The question is at which pressure the minimum direct gap of TaSbO5 (I4mm) comes to 1.875 eV, within 0.005 eV. It was answered by calculations with optB88-vdW using CP2K 2026.2. Relaxation of the crystal structures had been carried out with PBE before these calculations. Only the values 0, 1.5, 3, 4.5 and 6 GPa can be sampled in the calculations.

The first run, at 6 GPa, gave 1.981 eV.

Since the first run, at the outermost setting, gave too high a value, only one direction was left open. Accordingly, 4.5 GPa was examined next, and 1.976 eV was obtained.

Since the last step approached the target without reaching it, the setting was moved further, to 3 GPa, yielding 1.955 eV.

Continuing in the same direction, a run was made at 0 GPa, which yielded 1.872 eV.

This lies within the tolerance, and the search was ended after four runs.

By interpolation between the runs, a value of exactly 1.875 eV would be reached at about 0.11 GPa.